Out of 10 crystals that contain lanthanum, the goal is one with a volume per atom of 14.589 Å³, within 0.400 Å³. Candidates are calculated one after another with r2SCAN in the unnamed plane-wave code.

Here are the candidates with their mean atomic mass, which is known beforehand.

```
candidate   structure  mean atomic mass (u)
SrLaNb2O6       I-42m                 50.83
BaNaLaTeO6      F-43m                 52.28
LaY2TiO6         P3m1                 46.06
LaIrSi3          I4mm                 83.08
LaLuRh6B4      P6/mmm                 81.22
LaTiO3           Pnma                 46.95
LaSc2BiO6       P-3m1                 53.38
La4BiSb3        Pm-3m                141.24
La2MgInAg4     P4/mmm                106.05
La2PN            R-3m                 80.70
```

Among crystals that contain lanthanum, a higher mean atomic mass has mostly gone together with a larger volume per atom in earlier results, and we can use that to pick candidates. First up is SrLaNb2O6, with a volume per atom of 13.159 Å³. That is too low, so the next candidate should have a higher mean atomic mass: LaSc2BiO6, with 53.38 u. It gives 14.848 Å³. So this crystal is the one, found after two runs.